The question is at which pressure the lattice parameter b of ZnGeSeC (I2_12_12_1) reaches 4.9519 Å, within 0.0100 Å. I answered it with PBEsol calculations in Quantum ESPRESSO 7.5. Keep in mind that I can only compute at 0, 5, 10 and 20 GPa.

My first run was at 10 GPa, which gives 4.9860 Å.

The result so far is too high, and pressure usually shortens the lattice parameters. That points to 20 GPa, and the run there gave 4.9227 Å. So the search ends without a match. The neighbours 10 GPa and 20 GPa straddle 4.9519 Å, and neither is close enough. I would report 20 GPa, which gave 4.9227 Å, and note that a linear estimate places the target near 15.4 GPa.